Se (P3_221): which share of Se replaced by Te gives a lattice parameter c of 5.178 Å, to within 0.002 Å? Calculations with PBE+D3(BJ) in VASP should answer this. Possible settings for the runs: 0, 1.85, 3.7 and 5.56 % only.

The first calculation, at 3.7 %, comes out at 5.160 Å. Too low so far, and one run does not show which way to move. Second run at 1.85 %: 5.140 Å.

From a linear estimate the target lies at about 5.4 %. The run at 5.56 %, as near as is available, gives 5.179 Å. This is close enough to 5.178 Å, so the search ends here, after three runs.

Each of the runs above appears in the following table, in chronological order.

| share replaced (%) | c (Å) |
|---|---|
| 3.7 | 5.160 |
| 1.85 | 5.140 |
| 5.56 | 5.179 |